The question was which of these 11 crystals that contain niobium has a density of states near the Fermi level of 0.28 states/eV per atom, give or take 0.03 states/eV per atom. I ran the candidates one by one with PBE in SIESTA.

These are the volumes per atom from earlier calculations, one per candidate.

```json
[
  {"candidate": "TaNbO4 (Cmmm)", "volume per atom (Å³)": 11.998},
  {"candidate": "TaNbCN (Pmm2)", "volume per atom (Å³)": 11.290},
  {"candidate": "NbAg (R-3m)", "volume per atom (Å³)": 17.939},
  {"candidate": "ZrHfNb2W2 (Imm2)", "volume per atom (Å³)": 19.344},
  {"candidate": "TaNb3W4 (Cmmm)", "volume per atom (Å³)": 17.083},
  {"candidate": "NbN (P-62m)", "volume per atom (Å³)": 11.625},
  {"candidate": "TaNbV3Mn (R3m)", "volume per atom (Å³)": 14.707},
  {"candidate": "Nb4Ru2CN (P-3m1)", "volume per atom (Å³)": 13.916},
  {"candidate": "TaNbMo2 (Heusler)", "volume per atom (Å³)": 16.870},
  {"candidate": "Hf2NbC2N (P3m1)", "volume per atom (Å³)": 11.969},
  {"candidate": "Nb2RuMo (P4/mmm)", "volume per atom (Å³)": 16.469}
]
```

Among crystals that contain niobium, a larger volume per atom mostly goes with a higher density of states near the Fermi level. That guides the choice here.

First up was ZrHfNb2W2. The result was 0.97 states/eV per atom.

The value was too high, so the next candidate needed a smaller volume per atom. NbN has 11.625 Å³. Its result was 0.15 states/eV per atom.

Drawing a straight line through the last two points gives a volume per atom of roughly 12.849 Å³. TaNbO4, at 11.998 Å³, is the nearest one left. It gave 0.51 states/eV per atom.

Too high. Next was Hf2NbC2N, with a smaller volume per atom of 11.969 Å³. The result was 0.27 states/eV per atom.

That matches 0.28 states/eV per atom within the tolerance. This is the one. It took four runs.